**Adjusting share of Ba replaced by Sr to obtain a given volume per atom for BaPb (Cmcm)**

The question taken up next concerns BaPb (Cmcm): which share of Ba replaced by Sr gives it a volume per atom of 42.919 Å³, to within 0.300 Å³? It is settled by calculations with PET-OMat-S in UPET. Calculations are available at 0, 25, 50, 75 and 100 % and at no other settings.

We begin at 75 %, where the calculation yields 38.965 Å³. Because one result cannot indicate the direction, and this one lies below the target, a second point at 100 % is calculated. It comes out at 37.553 Å³. According to a straight line through the two most recent results, the target lies at about 5 %. Since the nearest setting available is 0 %, the next run is made there and gives 43.001 Å³. This meets the target: at 0 %, the value is 43.001 Å³, after three runs in total.